Searching crystals that contain silicon for a given band gap

Here the aim is to find, among 12 crystals that contain silicon, one with a band gap of 4.4 eV, within 0.2 eV. The calculations use HSE06@PBE in GPAW and cover one candidate at a time. These calculations start from structures relaxed with r2SCAN. For each candidate, the known mean atomic mass is listed below.

\begin{tabular}{lr}
\hline
candidate & mean atomic mass (u) \\
\hline
MgCdSi2P4 (I-4) & 40 \\
Y3Si6N11 (P4bm) & 29 \\
Cd4SiSnO8 (F-43m) & 52 \\
Mg2Si2GeO8 (C2/m) & 23 \\
Si6GeSnO16 (C2/m) & 26 \\
Zr2SiSnO8 (I-4m2) & 38 \\
Si4Ge5Sn (Cm) & 59 \\
Si7Sn (Cm) & 39 \\
Si3Ge (R3m) & 39 \\
Hf2SiGeO8 (Cmm2) & 49 \\
SiCO4 (P-6m2) & 17 \\
Ca2SiO4 (Pnma) & 25 \\
\hline
\end{tabular}

The choice is guided by earlier results. For crystals that contain silicon, those with a higher mean atomic mass mostly show a smaller band gap. Mg2Si2GeO8 is the first candidate. Its band gap is 5.3 eV. This is too high. So the next candidate should have a higher mean atomic mass. It is Y3Si6N11, with a mean atomic mass of 29 u. It gives 4.5 eV. This is the crystal that was looked for. The search ends here.